My goal was a minimum direct gap of 2.48 eV for GaAlN2 (P3m1), within 0.05 eV, by adjusting the biaxial strain in the (0001) plane. I did the calculations in ABINIT 10.8.3 at the PBEsol level. Runs are possible only at 0, +1.5, +3 and +4.5 %.

The first calculation was at +4.5 %. It came out at 2.14 eV. The value from my first run was too low, and that run had used the last setting available in that direction. That left one side only, so I tried +1.5 % and got 2.62 eV. A straight line through the last two runs reaches the target at about +2.4 %. The nearest setting I could use was +3 %, and it gave 2.38 eV. I could not find a setting within the tolerance. The target, 2.48 eV, lies between what I got for +1.5 % and for +3 %, which are next to each other in the list. +3 % is closer, with 2.38 eV, and linear interpolation suggests the target would be reached near +2.4 %.